This part records a search among 10 crystals that contain indium for a band gap of 1.467 eV, within 0.100 eV. Each candidate was calculated on its own with PBEsol in ABINIT.

The table below lists the formation energy of each candidate, taken from earlier calculations.

```
candidate      structure  formation energy (eV/atom)
GaInSbP               Cm                     -0.1494
Li2ScInO4          P-3m1                     -2.2790
InAgO             P4/mmm                     -0.2291
ScInSi2O7           C2/m                     -2.7829
AlInO3              R-3c                     -2.2885
AlGaIn2Se6         P-6m2                     -0.4598
AlInSbAs             R3m                     -0.1366
InPt7              Fm-3m                     -0.1783
Y3ScAl4In4N12       P3m1                     -0.9052
TaInO4              P2/c                     -2.4253
```

Earlier results show that, among crystals that contain indium, a higher formation energy mostly goes with a smaller band gap. This guided which candidate I tried next.

For the first candidate, InPt7, I obtained 0.000 eV.

The result was below the target, so the next run was Y3ScAl4In4N12, with its lower formation energy of -0.9052 eV/atom. It gave 1.509 eV.

This crystal is the one I was looking for, so the search ends here.